Calculations with PBE (unnamed code) were run on one candidate after the other to find which of 8 crystals that contain silicon has a mean nearest-neighbour distance of 1.88 Å, with a tolerance of 0.01 Å. Below, the candidates are listed together with their mean atomic mass, which is known beforehand.

| candidate | mean atomic mass (u) |
|---|---|
| Ni7IrSi6Ge2 (Pm) | 57.30 |
| NiPd3PtSi5 (P4mm) | 71.35 |
| Zr5Mn5Si6 (P31m) | 56.21 |
| Co2Si (Pnma) | 48.65 |
| CoPtSiGe (Pm) | 88.68 |
| Co2Ni2SiGe (Pm) | 55.99 |
| MgSiSnO5 (Amm2) | 31.39 |
| Co5Ni3Si2Ge2 (Pmm2) | 56.01 |

For crystals that contain silicon, earlier results indicate that the mean nearest-neighbour distance is mostly larger where the mean atomic mass is higher. This relation was used to choose candidates. Calculation starts with NiPd3PtSi5, which gives 2.60 Å. As the value is above the target, MgSiSnO5 is chosen next for its lower mean atomic mass of 31.39 u, and it gives 1.88 Å. Hence this crystal is the one being looked for, and no further candidates need to be examined.